**Using the biaxial strain in the (001) plane to reach a given band gap for SnO2 (Pbcn)**

Using CP2K 2026.2 with LDA, we search for the biaxial strain in the (001) plane at which the band gap of SnO2 (Pbcn) equals 1.23 eV within 0.01 eV. Calculations are possible at 0, +0.8, +1.6 and +2.4 %, but not at any setting in between.

The first run, at +0.8 %, gives 1.34 eV.

The value is too high. A second run, at 0 %, is needed to see which direction helps, and it gives 1.42 eV.

From a straight line through the two most recent points, the target lies near +1.90 %. At +1.6 %, the nearest available setting, the result is 1.23 eV.

This result is close enough to the target, so no further runs are needed.

Below is a summary of all the runs, kept in the order in which they were made.

```
strain (%)  band gap (eV)
0.8                  1.34
0                    1.42
1.6                  1.23
```